At which biaxial strain in the (001) plane does the static permittivity of RbAuSe (Cmcm) equal 8.80, within 0.05? Calculations with PBEsol in Quantum ESPRESSO 7.5 settle it. The search is limited to -2, -1, 0, +1 and +2 %. Runs cannot be made at any other setting.

A first calculation at -1 % gives 9.05.

That is too high. The direction is not yet known. A second run goes at -2 %. It gives 9.58.

The target lies the other way. The next setting is 0 %. It yields 8.77.

The result meets the target of 8.80 within the tolerance. The search stops after three runs.

This table repeats each run described above. The rows keep the original order.

\begin{tabular}{lr}
\hline
strain (\%) & static relative permittivity \\
\hline
-1 & 9.05 \\
-2 & 9.58 \\
0 & 8.77 \\
\hline
\end{tabular}